Biaxial strain in its plane as a handle on the minimum optical phonon frequency of NiPS3 (single layer)

What we want is the biaxial strain in its plane at which NiPS3 (single layer) has a minimum optical phonon frequency of 58.4 cm⁻¹, give or take 1.0 cm⁻¹. To find it, we run PET-OMAD-S calculations in UPET 0.3.1. Before guessing, remember that the setting can only be 0, +1.5, +3 and +4.5 %, because those are the runs we are able to do.

First we try 0 %, which gives 71.4 cm⁻¹. Look at where we started: an end of the range, and the value was already too high. Only one direction is left, so we go to +3 %, which gives 58.3 cm⁻¹.

Close enough to 58.4 cm⁻¹, and the search ends after two runs. An interpolation between the runs gives about +2.98 % as the setting for exactly 58.4 cm⁻¹.